Using PBE+D3 in CP2K 2026.2, we look for the biaxial strain in the (001) plane at which In3Bi2Sb (Pmm2) has a mean nearest-neighbour distance of 3.0695 Å, give or take 0.0010 Å. The workflow can run calculations only at -2, -1, 0 and +1 %.

The first run, at 0 %, gives 3.0762 Å. So far the result is too high, and stretching a crystal usually moves its atoms apart. The search therefore moves to -2 %, on the side that corrects this, and obtains 3.0637 Å. The linear estimate from the last two runs is about -1.1 %, so the next run is at -1 %, the nearest available setting. It gives 3.0695 Å. With that, the target is reached within the tolerance and the workflow stops.